**Screening crystals of space group Cm that contain sulfur by formation energy**

Search across 10 crystals of space group Cm that contain sulfur. Target formation energy: -0.99 eV/atom ± 0.03 eV/atom. Each candidate is run with PBE+D3(BJ) in VASP 6.6.1.

Volume per atom of the candidates, from earlier calculations:

| candidate | volume per atom (Å³) |
|---|---|
| GaIn3S4 | 24.968 |
| TiMoS4 | 17.322 |
| Al4Te2SeS | 26.686 |
| AlGaIn4Se3S3 | 23.645 |
| In3Sb3Te4SeS4 | 26.744 |
| WSnSe2S2 | 21.765 |
| TiNbSnS6 | 19.827 |
| Bi3SbTe3S3 | 29.312 |
| Al2In4Se3S3 | 23.518 |
| ZrHf3Te4SeS3 | 25.791 |

For crystals of space group Cm that contain sulfur, a larger volume per atom has mostly gone with a higher formation energy in earlier results. That trend steers the selection. Starting with TiMoS4, the formation energy comes out as -1.07 eV/atom. The result is below target, so WSnSe2S2, with a larger volume per atom of 21.765 Å³, is next. It gives -0.31 eV/atom. This is too high, so a crystal with a smaller volume per atom comes next: TiNbSnS6, whose volume per atom is 19.827 Å³. It gives -0.98 eV/atom. Target met. This crystal ends the search after three runs.